Finding the biaxial strain in the (010) plane that gives NiSb2 (Pnnm) the wanted volume per atom

I want to know at which biaxial strain in the (010) plane the volume per atom of NiSb2 (Pnnm) comes to 21.7 Å³, within 0.1 Å³. To find out, I run r2SCAN calculations in the unnamed code. I can only run the calculation at the following settings: -1.6, -0.8, 0, +0.8 and +1.6 %.

I begin at -0.8 %, which gives 20.9 Å³.

My result is too low at this point. Since stretching a crystal usually gives it more volume, the next setting should be 0 %. It gives 21.1 Å³.

Fitting a straight line through the two latest runs, I estimate +2.40 %. At +1.6 %, the closest setting available, the value is 21.7 Å³.

This is within the tolerance, so the search ends here.